The biaxial strain in the (001) plane required for a target density in MnFe2Ni3 (P2/m)

At which biaxial strain in the (001) plane does MnFe2Ni3 (P2/m) attain a density of 8.54 g/cm³, to within 0.03 g/cm³? This was determined from PBEsol calculations performed with VASP 6.6.1. Calculations are available only at the following settings: -2, -1, 0, +1 and +2 %.

The first run, at 0 %, gives 8.82 g/cm³. It is known that stretching a crystal usually lowers its density. As the value so far was too high, the search moved to +1 %, where the result was 8.68 g/cm³. Drawing a straight line through the two most recent runs gives an estimate of about +2.0 %. The nearest setting available is +2 %, which yields 8.54 g/cm³. The result is within the tolerance, so no further runs were required.

The table below summarizes all runs described above, in chronological order.

| strain (%) | density (g/cm³) |
|---|---|
| 0 | 8.82 |
| 1 | 8.68 |
| 2 | 8.54 |